**Finding the biaxial strain in the (010) plane that gives Na6ZnSn2 (C2/m) the wanted density**

We're searching for the biaxial strain in the (010) plane that gives Na6ZnSn2 (C2/m) a density of 2.882 g/cm³, plus or minus 0.006 g/cm³, by running PET-OMat-S in UPET 0.3.1 at several settings. The set of possible runs is limited to -2.4, -1.6, -0.8 and 0 %.

We start at -0.8 % and get 2.846 g/cm³. The current value is too low. It is known that stretching a crystal usually lowers its density. Following that, the next setting is -2.4 %, with a result of 2.920 g/cm³.

If we draw a straight line through the last two runs, it reaches the target at about -1.58 %. The nearest setting we can use is -1.6 %, and that gives 2.881 g/cm³. This result is within the tolerance, which ends the search.

Here are all the runs described above, in the order they were made.

| strain (%) | density (g/cm³) |
|---|---|
| -0.8 | 2.846 |
| -2.4 | 2.920 |
| -1.6 | 2.881 |